The target is a density of 7.3 g/cm³, with a tolerance of 0.4 g/cm³, among 10 crystals that contain iridium. Each candidate is calculated in turn with PBE in VASP.

Below, each candidate is shown with its mean atomic mass, which is available in advance.

| candidate | mean atomic mass (u) |
|---|---|
| Y2Ir (P6/mmm) | 123 |
| NaIr2 (P4_2/nmc) | 136 |
| Be2Ir (P6/mmm) | 70 |
| Ir2C (R-3m) | 132 |
| PtIr3 (Fm-3m) | 193 |
| Al3Ir (P6_3/mmc) | 68 |
| Rh2Ir (P6/mmm) | 133 |
| Na4CdIr (F-43m) | 66 |
| SmIrF (P4/mmm) | 121 |
| Ir3Ru2 (P-3m1) | 156 |

Among crystals that contain iridium, a higher mean atomic mass has mostly gone with a higher density in earlier results, and the search uses this as a guide.

For Be2Ir, the first candidate, the result is 11.5 g/cm³. Too high. The search turns to Na4CdIr, whose mean atomic mass of 66 u is lower, and finds 5.1 g/cm³. The result falls short of the target. Moving to a higher mean atomic mass, the next candidate is Al3Ir (68 u), which gives 7.3 g/cm³. This is the crystal that was looked for, so the search ends here.